The search looks among 14 crystals that contain titanium for one with a formation energy of -3.2362 eV/atom ± 0.0900 eV/atom. Candidates are calculated one by one with PBE+D3(BJ) in VASP. The table below lists the mean nearest-neighbour distance of every candidate, taken from earlier calculations.

```
candidate            mean nearest-neighbour distance (Å)
ZrTiTe4 (P-3m1)                                    2.819
TiSn2S6 (C2/m)                                     2.501
TiNbW2Se4S4 (P-6m2)                                2.491
ZrTiSeS3 (P3m1)                                    2.506
Ti2Sn2SeS7 (Cm)                                    2.471
TiVW2S8 (Pmm2)                                     2.380
TiMoTe2S2 (P3m1)                                   2.521
HfTiCl8 (P2)                                       2.317
ZrHfTi2O8 (Pmm2)                                   1.984
Ti2ReWS8 (P3m1)                                    2.406
Li2TiWF12 (R-3m)                                   1.837
Ti2VSnSe8 (P-3m1)                                  2.576
TiW3Se2S6 (P3m1)                                   2.431
KYTiTaO6 (P4mm)                                    2.103
```

The search draws on a trend seen earlier for crystals that contain titanium: a larger mean nearest-neighbour distance mostly comes with a higher formation energy.

First, ZrTiSeS3 is calculated. Its formation energy is -1.4472 eV/atom.

That is too high, so a crystal with a smaller mean nearest-neighbour distance comes next: ZrHfTi2O8, with a mean nearest-neighbour distance of 1.984 Å. It gives -3.2177 eV/atom.

With this result the crystal in question is found, after two runs.